### Strain along [111] under uniaxial stress as a route to a target mean nearest-neighbour distance in SrS (rock salt)

At which strain along [111] under uniaxial stress does the mean nearest-neighbour distance of SrS (rock salt) reach 3.0129 Å, within 0.0008 Å? Calculations with PET-MAD-S 1.6+D3(BJ) in UPET answer this. Only -1.2, 0, +1.2 and +2.4 % are possible as settings for the runs.

At 0 %, the first value is 3.0079 Å. So far the result is too low. It is known that stretching a crystal usually moves its atoms apart. This points to +1.2 % as the next setting, which gives 3.0130 Å. This result is close enough to the target, so no further run is needed. If one interpolates between the runs, exactly 3.0129 Å falls at about +1.18 %.